Finding the share of Zr replaced by Hf that gives Zr2Ga (I4/mcm) the lattice parameter c we want

To find the share of Zr replaced by Hf at which the lattice parameter c of Zr2Ga (I4/mcm) comes to 5.288 Å (within 0.010 Å), I did a series of r2SCAN calculations with VASP. For the setting itself, the options are limited to 0, 25, 50, 75 and 100 %.

The first run, at 100 %, gave 5.245 Å. Because the starting run was at the edge of the settings and fell short, the candidates narrowed to one side. Running 50 % gave 5.337 Å.

From a linear estimate through the last two runs, the target should be at about 77 %. At 75 %, the nearest available setting, the result was 5.290 Å. Since that falls inside the tolerance, no further runs were needed. In total it took three runs.